For Ga3InSe3S (P3m1), we want the biaxial strain in the (0001) plane that gives a density of 5.061 g/cm³ within 0.010 g/cm³. Calculations with PBE+D3(BJ) in VASP settle this. We can run the calculations at -2, -1, 0, +1 and +2 %, and at no other settings.

The search begins with a run at 0 %, which gives 4.962 g/cm³. Our value is too low. It is known that stretching a crystal usually lowers its density. Following that, we try -2 % and obtain 5.100 g/cm³. A linear estimate from the last two runs puts the target near -1.4 %. We run at -1 %, the closest setting available, and get 5.028 g/cm³. There is no setting that works here. The target of 5.061 g/cm³ falls between the results for -2 % and -1 %, two neighbouring settings, and both miss it by more than the tolerance. -1 % is nearer, at 5.028 g/cm³. A straight-line estimate gives about -1.5 %.